**A search among crystals of space group P-4m2 for a chosen longitudinal speed of sound**

Which of 10 crystals of space group P-4m2 has a longitudinal speed of sound of 5.98 km/s, within 0.10 km/s? To find out, I calculated the longitudinal speed of sound of the candidates one at a time with LDA in VASP.

Below is the mean atomic mass of every candidate, which did not need to be calculated:

| candidate | mean atomic mass (u) |
|---|---|
| In2SbP | 95.59 |
| Ti2NiPtGe2 | 82.46 |
| TiSiC2 | 24.99 |
| ZnCdTe2 | 108.25 |
| Al2SbAs | 62.66 |
| CsKCdSe2 | 88.47 |
| AlInP2 | 50.94 |
| HgCdSe2 | 117.74 |
| CdHgS2 | 94.28 |
| ZnBeSe2 | 58.08 |

In earlier results for crystals of space group P-4m2, the mean atomic masses and longitudinal speeds of sound mostly move in opposite directions, a higher mean atomic mass going with a lower longitudinal speed of sound. I used this when choosing among the candidates.

1. The first calculation, for TiSiC2, gave 9.05 km/s.
2. This value is too high. A higher mean atomic mass was called for, so I chose Ti2NiPtGe2, at 82.46 u, which gave 5.63 km/s.
3. That is too low, so I took a crystal with a lower mean atomic mass next: Al2SbAs, with a mean atomic mass of 62.66 u. It gave 5.20 km/s.
4. Against the rule of thumb, Al2SbAs took the value away from the target, which shows that the mean atomic mass is not all that counts. The search continued from there. As the value was too low, I moved to AlInP2, whose mean atomic mass of 50.94 u is lower. It gave 5.92 km/s.

That result identifies the crystal I was looking for, and no further candidates were examined.